### Choosing a crystal with a set longitudinal speed of sound from a group of crystals that contain titanium

The task was to find which of 13 crystals that contain titanium had a longitudinal speed of sound of 8.43 km/s, within 0.20 km/s. The longitudinal speed of sound was calculated with HSE06 in the unnamed plane-wave code for one candidate at a time.

Earlier calculations had given the mean nearest-neighbour distance for each candidate, as shown in the following table.

```json
[
  {"candidate": "Ti4Ni3PtGe4 (P-43m)", "mean nearest-neighbour distance (Å)": 2.450},
  {"candidate": "TiMo3N4 (P-3m1)", "mean nearest-neighbour distance (Å)": 2.136},
  {"candidate": "ZrTiAg (P4/nmm)", "mean nearest-neighbour distance (Å)": 2.851},
  {"candidate": "TiO2 (Fd-3m)", "mean nearest-neighbour distance (Å)": 1.800},
  {"candidate": "Ti2N2O (Cmc2_1)", "mean nearest-neighbour distance (Å)": 1.839},
  {"candidate": "Ti2TaSi2 (P4/mbm)", "mean nearest-neighbour distance (Å)": 2.497},
  {"candidate": "Ti7NbC4 (R3m)", "mean nearest-neighbour distance (Å)": 2.088},
  {"candidate": "TiPd7 (Fm-3m)", "mean nearest-neighbour distance (Å)": 2.759},
  {"candidate": "Ti3Co4Cu (R-3m)", "mean nearest-neighbour distance (Å)": 2.430},
  {"candidate": "Ti6Co2NiW3 (Cmmm)", "mean nearest-neighbour distance (Å)": 2.622},
  {"candidate": "Ti2VC3 (P-3m1)", "mean nearest-neighbour distance (Å)": 2.108},
  {"candidate": "TiRh7 (Fm-3m)", "mean nearest-neighbour distance (Å)": 2.679},
  {"candidate": "TiAlCu2 (P4/mmm)", "mean nearest-neighbour distance (Å)": 2.597}
]
```

The choice was guided by earlier results for crystals that contain titanium, in which a larger mean nearest-neighbour distance was mostly found together with a lower longitudinal speed of sound.

1. The first calculation was for Ti6Co2NiW3, and the result was 5.22 km/s.
2. This was too low, so a crystal with a smaller mean nearest-neighbour distance was chosen next: Ti2N2O, whose mean nearest-neighbour distance was 1.839 Å. It gave 7.37 km/s.
3. To bring the value up, a candidate with a smaller mean nearest-neighbour distance was needed. The choice was TiO2, at 1.800 Å, and its result was 8.38 km/s.

This was the crystal that was being looked for, so the search ended.